Among 11 crystals that contain zirconium, we look for a density of states near the Fermi level of 1.2 states/eV per atom, within 0.1 states/eV per atom. The density of states near the Fermi level of each candidate is calculated in turn, with MS-B86bl in VASP.

For every candidate we already know the mean atomic mass, as the following table shows.

| candidate | structure | mean atomic mass (u) |
|---|---|---|
| ZrTaCo4Si4 | Cmmm | 62 |
| MgZr3 | I4/mmm | 74 |
| ZrNi4Cu | F-43m | 65 |
| ZrHfAl4 | F-43m | 63 |
| ZrCo | CsCl type | 75 |
| Zr3Sn | I4/mmm | 98 |
| Zr3Ag | I4/mmm | 95 |
| ZrNi4Sn | F-43m | 74 |
| ZrZnNi4 | F-43m | 65 |
| Zr3In | I4/mmm | 97 |
| ZrNiGe | P6_3mc | 74 |

Earlier results for crystals that contain zirconium suggest a trend: a higher mean atomic mass usually comes with a higher density of states near the Fermi level. The choice of candidates follows this trend.

We start with ZrNi4Cu. Its density of states near the Fermi level is 0.6 states/eV per atom. To bring the result up, we pick a crystal with a higher mean atomic mass, namely Zr3Ag at 95 u. The calculation gives 1.2 states/eV per atom. This crystal meets the target of 1.2 states/eV per atom within the tolerance, so it is the one we were looking for. The search took two runs.